Goal: find the share of Sn replaced by Ge at which the lattice parameter b of Si3Sn3N8 (Pm) reaches 3.10 Å, within 0.01 Å. Calculations with PET-OMAD-S in UPET. Only 0, 33.3, 66.7 and 100 % are open for calculation.

The starting run, at 100 %, yields 3.00 Å.

Run one sat at the edge of the available settings and came out too low. With one side left to search, 66.7 % is next. Result: 3.05 Å.

Straight-line estimate: 33 %. Next run at 33.3 %, the nearest available, returns 3.10 Å.

That meets the target of 3.10 Å within tolerance. Search closed after three runs.